Using PBEsol in VASP 6.6.1, we searched for the share of Se replaced by Te at which PdSbSe (P2_13) has a volume per atom of 22.2 Å³, within 0.1 Å³. Only 0, 25, 50, 75 and 100 % are available as settings for the runs.

We started at 75 %. This gives 22.7 Å³. Too high. The next run, at 50 %, shows which way to go: it gives 22.1 Å³. The target is reached at 50 %, with 22.1 Å³. In total we made two runs. An interpolation between the runs places exactly 22.2 Å³ at about 54.2 %.